The task is to find the biaxial strain in the (0001) plane at which ZnCdTe2 (P3m1) has a maximum zone-centre phonon frequency without LO shift of 123.26 cm⁻¹, to within 0.40 cm⁻¹. The maximum zone-centre phonon frequency without LO shift is calculated with CHGNet 0.3.0 in the chgnet package. Runs are possible at -0.75, 0, +0.75 and +1.5 % and at no other setting.

A first run is made at +1.5 %, and it gives 121.72 cm⁻¹. Next comes +0.75 %, which gives 123.49 cm⁻¹. It is chosen because the first run, made at the extreme setting, gave a value that was too low, so only settings on the opposite side are left to try. This meets the target of 123.26 cm⁻¹ within the tolerance, and the search ends.